### Biaxial strain in the (001) plane as a means of setting the density of Cr2MoSi6 (C222)

Calculations with PBE in VASP 6.6.1 are used to locate the biaxial strain in the (001) plane at which the density of Cr2MoSi6 (C222) reaches 5.48 g/cm³ to within 0.01 g/cm³. Runs are limited to -0.5, 0, +0.5 and +1 %, and no intermediate settings are available.

The initial calculation at 0 % yields 5.44 g/cm³.

Physically, stretching a crystal usually lowers its density. As the value so far is too low, the next run was made with -0.5 %, which yields 5.48 g/cm³.

This lies within the tolerance, and the search is complete after two runs in total.